**Finding the right biaxial strain in the (001) plane for a chosen density in La2P (I4/mmm)**

At which biaxial strain in the (001) plane does the density of La2P (I4/mmm) reach 6.328 g/cm³, within 0.010 g/cm³? Calculations with r2SCAN in VASP 6.6.1 can answer this. Runs were possible at a fixed set of settings only. These were -2.25, -1.5, -0.75 and 0 %.

The first run is at -2.25 %. It gives 6.440 g/cm³. The search tries -0.75 % next and gets 6.301 g/cm³. The reason for this choice is simple. The value was too high, and stretching a crystal usually lowers its density. The runs at -2.25 % and -0.75 % bracket the target. The next run is at -1.5 %, between them. The result is 6.369 g/cm³. The best the search can offer is -0.75 %, with 6.301 g/cm³. It is not within the tolerance. The target of 6.328 g/cm³ lies between the results for the neighbouring settings -1.5 % and -0.75 %. On a straight line between those results, it would be reached at about -1.05 %.